Which biaxial strain in the (10-10) plane gives Mg4ZnO5 (R-3m) a volume per atom of 9.54 Å³, within 0.04 Å³? Runs with PBE in the unnamed code are used to find it. Runs are available only at -3, -1.5, 0, +1.5 and +3 %.

Run one is at -3 % and gives 9.31 Å³. The last result was too low. The next setting was chosen on the side indicated by a known effect. That effect is that stretching a crystal usually gives it more volume. With 0 %, the value is 9.73 Å³. From a straight line through the last two runs, the target lies at about -1.4 %. At -1.5 %, the nearest setting, the result is 9.52 Å³. The search finished after three runs. The last result is within the tolerance.